Among 12 films that contain arsenic, the search is for a crystal with an electron affinity of 3.91 eV, allowing 0.04 eV. Each candidate's electron affinity is computed in turn with r2SCAN in VASP. Relaxation of the crystal structures preceded these calculations and was carried out with PBEsol. The following table gives the band gap for every candidate, taken from earlier calculations.

\begin{tabular}{lrrr}
\hline
candidate & crystal structure & film & band gap (eV) \\
\hline
InAs(110) & zinc blende & 12.9 Å & 0.910 \\
In3SbAs2(110) & – & 13 Å, Sb at the surface & 0.657 \\
In3SbAsP(010) & Imm2 & 4.4 Å & 1.283 \\
Al3AsP2(11-20) & P3m1 & 9.8 Å & 1.192 \\
In5SbAs4(100) & I-4m2 & 8.8 Å & 0.998 \\
Ga5SbAs4(11-20) & R3m & 8.1 Å & 1.110 \\
Al2SbAs(110) & – & 8 Å, Sb at the surface & 0.745 \\
GaIn2As3(010) & Cc & 6.3 Å & 0.527 \\
AlInSbAs(11-20) & R3m & 8.7 Å & 1.196 \\
Ga3As2P(10-10) & P6\_3mc & 10.2 Å & 1.266 \\
InBAsP(11-20) & P3m1 & 7.4 Å & 0.951 \\
Al4InAs2P3(100) & Imm2 & 4.0 Å & 2.107 \\
\hline
\end{tabular}

In films that contain arsenic, as earlier calculations show, a larger band gap mostly coincides with a smaller electron affinity. The search takes this tendency as its guide.

The first calculation, for Al4InAs2P3(100), yields 3.67 eV. The last result lies below the target, which points to a crystal with a smaller band gap. Ga3As2P(10-10), at 1.266 eV, produces 3.89 eV. This is the crystal the search was meant to find, and it took two runs to reach it.